The task is to find a crystal with a bulk modulus of 150.54 GPa, within 9.00 GPa, among 11 crystals of four elements. The bulk modulus of each candidate is computed separately with PET-OMAD-S in UPET 0.3.1.

Values of formation energy for the candidates, known from earlier calculations, are given in the table.

| candidate | structure | formation energy (eV/atom) |
|---|---|---|
| Ge3TeSeS | Cm | -0.19 |
| Si3Ge3PbC | Pmm2 | 0.29 |
| Al3GaSbAs3 | R3m | -0.31 |
| Hf2NbC2N | I4mm | -1.23 |
| AlGa2In2As5 | R3m | -0.26 |
| AlTlHgTe4 | I-4 | -0.21 |
| Li3GaPbTe4 | P-43m | -0.47 |
| Zn2Cd2Te3S | Cm | -0.43 |
| ZrHf2TiN4 | P2/m | -1.93 |
| Hf3TiNb2N6 | C2/m | -1.69 |
| ZnCdHgS3 | Imm2 | -0.53 |

Earlier results for crystals of four elements show that those with a higher formation energy mostly have a lower bulk modulus. This guides the choice of the next candidate. The first run concerns Li3GaPbTe4 and gives 31.12 GPa. This is too low, so a crystal with a lower formation energy is tried next: Hf2NbC2N, whose formation energy is -1.23 eV/atom. It gives 250.57 GPa. The result exceeds the target. We therefore choose ZnCdHgS3, whose formation energy is higher (-0.53 eV/atom), and obtain 64.49 GPa. After three runs, the interval for formation energy has narrowed to -1.23 eV/atom to -0.53 eV/atom. This follows from the results and from the rule used to choose each candidate. Since no untried candidate lies in the interval, no further run is made. The closest value found was 64.49 GPa, obtained for ZnCdHgS3.